The task is to pick, from 10 films that contain germanium, a crystal with a work function of 4.658 eV within 0.020 eV. We calculate the work function with PBE in VASP, one candidate at a time.

Earlier calculations give the mean nearest-neighbour distance for every candidate, as listed in the following table.

```
candidate      crystal structure                    film  mean nearest-neighbour distance (Å)
Ti2SiGe(010)                C2/m                   5.5 Å                                2.640
TiVSi3Ge(100)                 C2                   6.2 Å                                2.503
NiPdGe2(110)                Pmm2                   9.7 Å                                2.453
W2Si3Ge(001)                Imma                  12.0 Å                                2.582
Fe2SiGe(100)                P2_1                   9.1 Å                                2.356
Ti2Si3Ge(100)                 C2                   4.2 Å                                2.467
NiGe(100)                   Pnma                  10.8 Å                                2.376
Ni3SiGe2(100)                  –  8 Å, Si at the surface                                2.333
CoGe(110)                   C2/m                   7.1 Å                                2.355
Ni2SiGe(010)              Pmc2_1                   5.7 Å                                2.286
```

Since earlier results for films that contain germanium show that a larger mean nearest-neighbour distance mostly goes with a smaller work function, this trend serves as a guide in the search.

We begin with Ti2SiGe(010), which gives 4.088 eV. Being below the target, this points to a smaller mean nearest-neighbour distance, so we try CoGe(110) at 2.355 Å. It yields 4.662 eV. This is the crystal we wanted, and the search ended after two runs.